r2SCAN+D3(BJ) calculations in the unnamed plane-wave code are used to identify, among 9 crystals of space group P3m1 that contain oxygen, a crystal whose density equals 5.82 g/cm³ within 0.20 g/cm³. One candidate is calculated at a time. For every candidate, the mean atomic mass is already available and is listed below.

```
candidate,mean atomic mass (u)
AlAgO2,42
NaTiWO4,46
LiPO2,17
Si3GeO8,24
ZrWMoO8,45
SiGe3O8,31
LiAsO2,28
Zn5CdTe5O,91
MgZn2O3,34
```

The choice of candidates is guided by earlier results for crystals of space group P3m1 that contain oxygen, in which those with a higher mean atomic mass mostly show a higher density.

A value of 2.64 g/cm³ is obtained for SiGe3O8, the first candidate. The result lies below the target, and the next candidate is therefore Zn5CdTe5O, whose mean atomic mass is higher at 91 u. A value of 5.75 g/cm³ is obtained. This result is within the tolerance, so this crystal was identified as the one sought.